**Search among crystals that contain ruthenium for a given density of states near the Fermi level**

Of 10 crystals that contain ruthenium, one with a density of states near the Fermi level of 0.50 states/eV per atom, within 0.03 states/eV per atom, is sought. Each candidate is calculated in turn with PBE in SIESTA 5.4.2. Known in advance, the mean atomic mass of every candidate:

```
candidate,structure,mean atomic mass (u)
Ca2RuSnO6,I4/m,40
Al2CuRu,Cmme,55
IrRuSi2,P2_1,87
PtRu2,CdI2 type,132
NaLaRu2O6,I-42m,46
Ru3Mo,Cu3Au type,100
Co3Ir2Ru,P3m1,110
TaRu3,P6_3/mmc,121
Hf2TiRuN4,Pmmm,70
Ba2TiRuO6,Amm2,52
```

In earlier results for crystals that contain ruthenium, the density of states near the Fermi level is mostly higher where the mean atomic mass is higher. This is used to select among the candidates. Run 1, Co3Ir2Ru: 1.05 states/eV per atom. Above the target, so the choice moves to a lower mean atomic mass. Ba2TiRuO6 (52 u) gives 0.39 states/eV per atom. A straight line through the last two results puts the target at a mean atomic mass of about 62 u. Nearest among those left: Al2CuRu (55 u), which gives 0.49 states/eV per atom. The target is 0.50 states/eV per atom, and this crystal meets it. Total: three runs.